The question is which share of Sn replaced by Pb brings the lattice parameter b of GeSnSe2 (single layer) to 4.3336 Å, within 0.0040 Å. Calculations with PBEsol in GPAW 26.7.0 answer it. The available settings are limited to 0, 33.3, 66.7 and 100 %.

Run 1 at 33.3 % yields 4.2763 Å. Too low. With one run the direction is unknown, so a second run is made at 0 %: 4.2441 Å. The last two runs, joined by a straight line, put the target near 93 %. The run at 100 %, the closest setting available, gives 4.3334 Å. This is within tolerance. The search ends.